The aim is to establish the share of Nb replaced by Hf for which the lattice parameter a of Nb2C (CdI2 type) lies within 0.01 Å of 3.26 Å. To this end, runs at several settings were made with HSE06 in the unnamed code. The available settings are restricted to 0, 33.3, 50, 83.3 and 100 %, and no intermediate values can be computed.

Starting at 50 %, one obtains 3.20 Å.

As the result is too low and its dependence on the setting is not yet known, a second run is carried out at 83.3 %. The value obtained is 3.26 Å. The result is thus close enough to the target, and the search is complete after two runs.